Finding the thickness of a film with (11-20) faces that gives Li2BrCl (P3m1) a chosen band gap

Which thickness of a film with (11-20) faces gives Li2BrCl (P3m1) a band gap of 5.533 eV, within 0.010 eV? This is found by calculation, with PBE in GPAW. Crystal structures were relaxed with PBEsol before these calculations. No setting other than 4, 8, 12 and 16 Å can be run.

A first run is made at 12 Å. It gives 5.320 eV. This falls short, but a single run gives no direction. A second run, at 4 Å, gives 5.536 eV. That is within the tolerance, so the search ends here.